Using MACE-MPA-0 in MACE, we look for the share of Ta replaced by Ti that brings the lattice parameter a of Ta (bcc) to 3.2965 Å, within 0.0040 Å. We treat the settings as a discrete list: 0, 25, 50, 75 and 100 %. A run at any value outside this list is not possible.

We begin at 100 %, which gives 3.2391 Å. Our first choice is the setting at one end of the range, and the result is too low. Only one side is left to search. We continue with 75 %, which gives 3.2514 Å. That brings us closer without reaching the target. We go further, to 50 %, which gives 3.2620 Å. The last step goes the right way but not far enough, so we move on to 25 %. It gives 3.2952 Å. With this value inside the tolerance, the search is complete after four runs.